Sought is the crystal among 8 crystals of space group P-4m2 with a density of 7.5 g/cm³, within 0.2 g/cm³. The density is calculated one candidate at a time with PET-OMat-S in UPET. Each candidate is listed below together with its known mean atomic mass.

| candidate | mean atomic mass (u) |
|---|---|
| LaPr3Mg8 | 63.0 |
| KLiTiN2 | 24.4 |
| La2ZnNiSb4 | 111.1 |
| TiSiC2 | 25.0 |
| LiNd2AgP4 | 65.9 |
| Cd2Co3Ni3C2 | 60.2 |
| Hf3WO8 | 70.6 |
| LuMgGa3In3 | 94.1 |

For crystals of space group P-4m2, earlier calculations indicate that the density is mostly higher where the mean atomic mass is higher. Candidates are selected with this in mind.

A density of 7.1 g/cm³ is obtained for LuMgGa3In3, the first candidate. The result is too low. La2ZnNiSb4, whose mean atomic mass is higher at 111.1 u, follows and gives 7.4 g/cm³. This matches 7.5 g/cm³ within the tolerance, so the search is concluded with this crystal.